Search for the strain along [001] under uniaxial stress that gives AlRu (CsCl type) a target mean nearest-neighbour distance

The question is at which strain along [001] under uniaxial stress the mean nearest-neighbour distance of AlRu (CsCl type) reaches 2.551 Å, within 0.001 Å. Calculations with LDA in SIESTA 5.4.2 answer it. Only the settings -4.5, -3, -1.5 and 0 % are available for runs.

The first setting is 0 %. It yields 2.563 Å. The current value is too high. It is known that stretching a crystal usually moves its atoms apart. The next setting is chosen on that basis. The run uses −3 %. It gives 2.555 Å. By a straight line through the last two points, the target lies near −4.5 %. −4.5 % is the nearest setting available. It yields 2.551 Å. This matches the target of 2.551 Å closely enough. The search ends.